The question here is which thickness of a film with (11-20) faces brings the band gap of Al2SbP (R3m) to 0.595 eV within 0.060 eV, and we address it with PBEsol in GPAW. The calculations start from structures that had already been relaxed with r2SCAN. Only the settings 4.1, 8.3, 12.4 and 16.6 Å were available for the calculations, and any answer must be drawn from them.

We begin at 16.6 Å, which yields 0.464 eV. With the first run at a limit of the range and its value too low, the search could move in one direction only. It turned next to 8.3 Å, and the result was 0.930 eV.

With the target bracketed by the runs at 8.3 Å and 16.6 Å, the next calculation at 12.4 Å gives 0.604 eV. This meets the target of 0.595 eV within the tolerance, and the search stops.